### Which strain along [1-100] under uniaxial stress gives SiC (P6_3mc) the required minimum direct gap

G0W0@PBE calculations in VASP locate the strain along [1-100] under uniaxial stress that gives SiC (P6_3mc) a minimum direct gap of 4.21 eV, within 0.01 eV. We relax all structures with PBEsol before these calculations. The available runs cover 0, +0.8, +1.6 and +2.4 % and no settings in between.

The search begins at +0.8 %, which gives 4.25 eV. That is too high, and one run does not show which way to go, so the second run uses +2.4 %. It gives 4.17 eV. A linear estimate from the last two results points to roughly +1.60 %, so the next run goes to +1.6 %, the closest available setting, and returns 4.21 eV. This is close enough to 4.21 eV to meet the tolerance, so no further runs follow.